This section looks for the biaxial strain in the (0001) plane at which Nb2C (CdI2 type) has an in-plane stress of 4.3 GPa. A deviation of 0.4 GPa is allowed. The calculations use MACE-MPA-0 in MACE. We were limited to runs at -1, -0.5, +0.5 and +1 %.

The first calculation is at -0.5 %. The result is -2.3 GPa. So far the result is too low. Since more stretching needs more tensile stress, the next setting should be +1 %. The run with +1 % gives 4.2 GPa. This value is close enough to 4.3 GPa. No further runs are needed.